Calculations with r2SCAN in VASP were used to find the share of Se replaced by P at which the maximum gap near the Fermi level of ZnCd4Se5 (I-4m2) came to 0.927 eV, to within 0.009 eV. Runs were available for 0, 4, 10 and 20 %, and only for these.

The first run, at 4 %, gave 1.060 eV. A second run was made at 10 %, because the value was too high and one run did not show the direction. This run gave 0.995 eV. A linear estimate from the last two runs put the target at about 16.3 %. The run was made at 20 %, the closest setting available, and gave 0.929 eV. The search ended here, since the result was within the tolerance.

Every run mentioned above appears in the table that follows, ordered as it was carried out.

| share replaced (%) | max. gap near the Fermi level (eV) |
|---|---|
| 4 | 1.060 |
| 10 | 0.995 |
| 20 | 0.929 |